Among 14 point defects in crystals that contain gallium, one is sought whose change in volume per atom equals -1.01 % within 0.10 %. The candidates are calculated one after the other with PBE+D3(BJ) in VASP. The distance to the site's neighbours of each candidate is known from earlier calculations and is listed below.

| candidate | crystal structure | defect | mean distance to neighbours (Å) |
|---|---|---|---|
| Ga4TeSe3 | P3m1 | P-doped, cell of 32 atoms | 2.345 |
| GaSe | P6_3/mmc | As-doped, cell of 32 atoms | 2.415 |
| Ga2SeS | P3m1 | Br-doped, cell of 48 atoms | 2.669 |
| GaIn3Te2Se2 | P3m1 | Al-doped, cell of 32 atoms | 2.529 |
| GaInS2 | P-6m2 | 25% P | 2.296 |
| Ga3InSe3S | P3m1 | P-doped, cell of 32 atoms | 2.333 |
| GaSbTeSe2 | R3m | Bi-doped, cell of 35 atoms | 3.005 |
| Ga3InS4 | P3m1 | 16.7% Ge | 2.411 |
| Ga2TeSe | P6_3mc | P-doped, cell of 32 atoms | 2.374 |
| Ga3InTe2Se2 | P3m1 | Sb-doped, cell of 32 atoms | 2.631 |
| GaIn3Se3S | P3m1 | Sb-doped, cell of 32 atoms | 2.829 |
| Ga8Se5S3 | P3m1 | 4.17% Si | 2.378 |
| GaIn3S4 | P3m1 | Pb-doped, cell of 32 atoms | 2.762 |
| GaInSe2 | P6_3mc | 25% P, −1.5% biaxial strain in the (0001) plane | 2.302 |

The choice is guided by earlier results for point defects in crystals that contain gallium: where the distance to the site's neighbours is larger, the change in volume per atom is mostly larger as well.

The first crystal calculated is GaInSe2 with 25% P, with a result of -3.97 %. The result lies below the target. The next choice is therefore Pb-doped GaIn3S4, whose distance to the site's neighbours of 2.762 Å is larger. Its result is 1.41 %. A straight line through the last two results puts the target at a distance to the site's neighbours of about 2.555 Å. Of the crystals left, Al-doped GaIn3Te2Se2 comes nearest, with 2.529 Å. It gives -1.04 %. This lies within the tolerance, and the crystal is accordingly the one sought.